### Searching crystals of space group Pmc2_1 for a given formation energy

Here's the question. We have 12 crystals of space group Pmc2_1. Which one has a formation energy of -2.1593 eV/atom, within 0.0800 eV/atom? We calculate the formation energy with rev-vdW-DF2 in VASP, one candidate at a time. The table below shows the volume per atom for each candidate. We have these from earlier calculations.

```json
[
  {"candidate": "Ge2TeSe", "volume per atom (Å³)": 26.07},
  {"candidate": "NiPdSi2", "volume per atom (Å³)": 13.50},
  {"candidate": "MoCl2O2", "volume per atom (Å³)": 23.92},
  {"candidate": "NiIrSi2", "volume per atom (Å³)": 13.30},
  {"candidate": "WCl2O2", "volume per atom (Å³)": 23.73},
  {"candidate": "GePbS2", "volume per atom (Å³)": 23.32},
  {"candidate": "AgBS2", "volume per atom (Å³)": 19.14},
  {"candidate": "WMoO6", "volume per atom (Å³)": 12.73},
  {"candidate": "HfWO5", "volume per atom (Å³)": 16.21},
  {"candidate": "SbAs3Se6", "volume per atom (Å³)": 25.19},
  {"candidate": "Sn2PI", "volume per atom (Å³)": 31.19},
  {"candidate": "BaPbO2", "volume per atom (Å³)": 19.89}
]
```

In crystals of space group Pmc2_1, earlier results link the two. A larger volume per atom mostly means a higher formation energy. We let that steer the choice.

Start with GePbS2. It comes out at -0.5177 eV/atom. Too high. So next we want a smaller volume per atom. That's NiIrSi2, at 13.30 Å³. It gives -0.5831 eV/atom. The value is too high, so we move to a smaller volume per atom. We take WMoO6 (12.73 Å³) and get -2.1485 eV/atom. That is close enough to -2.1593 eV/atom. We are done after three runs.